### Searching crystals that contain magnesium for a target volume per atom

We look for a crystal with a volume per atom of 12.88 Å³, give or take 0.50 Å³, among 17 crystals that contain magnesium. Each candidate is calculated in turn with PW91 in VASP 6.6.1.

The mean atomic mass is known beforehand for all candidates and is given in the following table.

| candidate | mean atomic mass (u) |
|---|---|
| MgNi3C (Pm-3m) | 42 |
| MgTiO3 (R-3) | 24 |
| MgZnSe2 (R-3m) | 62 |
| MgRu2 (cubic Laves) | 75 |
| CaMgF4 (P4/mmm) | 23 |
| MgCdSe2 (R-3m) | 74 |
| MgCu2 (cubic Laves) | 50 |
| MgZnSnO4 (Imma) | 39 |
| MgSnO3 (R-3) | 38 |
| MgPbSe2 (R-3m) | 97 |
| Ca3MgF8 (Pm-3m) | 25 |
| MgB2 (P6/mmm) | 15 |
| MgAu4Ge (P-6m2) | 147 |
| MgSc2O4 (spinel) | 25 |
| MgGa2O4 (spinel) | 33 |
| MgIn2O4 (spinel) | 45 |
| MgAg4Ge (P-6m2) | 88 |

For crystals that contain magnesium, earlier calculations show that the volume per atom is mostly larger where the mean atomic mass is higher. We made use of this trend when choosing candidates.

For MgZnSnO4, the first candidate, the calculated volume per atom is 11.81 Å³. To bring the value up, we take MgIn2O4, which has a higher mean atomic mass (45 u). This gives 13.22 Å³. Since this crystal meets the target, we stop here.